For InP (wurtzite), we look for the thickness of a film with (10-10) faces that brings the mean nearest-neighbour distance to 2.514 Å, to within 0.002 Å, using PBE calculations in GPAW. For this, the options are 3.6, 7.3, 10.9 and 14.5 Å, with nothing outside that list.

At 14.5 Å, the first result is 2.543 Å. Run one used an extreme setting, and its value was too high. That leaves settings on one side only, and 10.9 Å comes next, giving 2.533 Å.

Since the last step helped but fell short, we continue to 7.3 Å. The result is 2.519 Å. Right direction, but still short of the target. The next run is further along, at 3.6 Å, and gives 2.513 Å. That falls within tolerance, which finishes the search in four runs.